Among 11 crystals of the CdI2 type, we look for one with a density of 9.04 g/cm³ within 0.20 g/cm³, calculating candidates one at a time with LDA in VASP 6.6.1.

Each candidate's mean atomic mass, already known, is listed in the table.

```
candidate  mean atomic mass (u)
TiS2                         37
HfS2                         81
GeF2                         37
BaSi2                        64
SiTe2                        94
TaSe2                       113
ZrSe2                        83
ZrS2                         52
VS2                          38
PdTe2                       121
PtS2                         86
```

Among crystals of the CdI2 type, a higher mean atomic mass has mostly gone with a higher density in earlier results. The choice is guided by this. The search begins with TiS2, with a density of 3.59 g/cm³. Too low. The next candidate has a higher mean atomic mass: TaSe2, at 113 u, gives 9.16 g/cm³. The search therefore ends here, with this crystal as the one sought.